**The band gap of crystals of four elements and the search for a prescribed value**

The aim is to identify, among 11 crystals of four elements, one with a band gap of 0.532 eV within 0.050 eV. The candidates are calculated one after the other with revPBE+D3(BJ) in VASP. Values of the mean nearest-neighbour distance are available from earlier calculations for all candidates and are summarised in the following table.

```
candidate	structure	mean nearest-neighbour distance (Å)
MgCdAgSn	F-43m	2.99
MgAgAuSn	F-43m	2.89
ZnHgTeS	R3m	2.45
AlInSbP	Pmm2	2.50
NaAlSeS	R3m	2.32
Al2Ga3InN6	P3m1	1.93
AlCuSeS	R3m	2.25
AlGaAsP	R3m	2.37
SrGaGeH	P3m1	2.12
MgAgHgSn	F-43m	3.00
AlInAsP	Pmm2	2.44
```

For crystals of four elements, a larger mean nearest-neighbour distance has mostly been found to go with a smaller band gap in earlier results, and the choice of the next candidate is guided accordingly. A value of 0.000 eV results for ZnHgTeS, the first candidate. A crystal with a smaller mean nearest-neighbour distance is needed because the last value is too low. The choice falls on SrGaGeH (mean nearest-neighbour distance 2.12 Å), which gives 0.510 eV. The target is met by SrGaGeH, for which 0.510 eV is obtained. In all, two runs were required.